We seek the strain along [0001] under uniaxial stress at which CoPdSO (R3m) has a Fermi velocity of 2.41 ×10⁵ m/s, to within 0.04 ×10⁵ m/s. The answer comes from PBEsol calculations run in VASP 6.6.1. Runs can be carried out at -2.4, -1.2, 0, +1.2 and +2.4 %, and at no other setting.

Starting at 0 %, the calculation returns 2.77 ×10⁵ m/s.

This value is too high. One run does not show which way to move, so a second run is made at -1.2 %. It gives 2.98 ×10⁵ m/s.

The last two runs define a straight line that meets the target at roughly +2.1 %. The setting +2.4 % lies closest to this. It gives 2.41 ×10⁵ m/s.

The target of 2.41 ×10⁵ m/s is thus met within the tolerance. The search ends after three runs.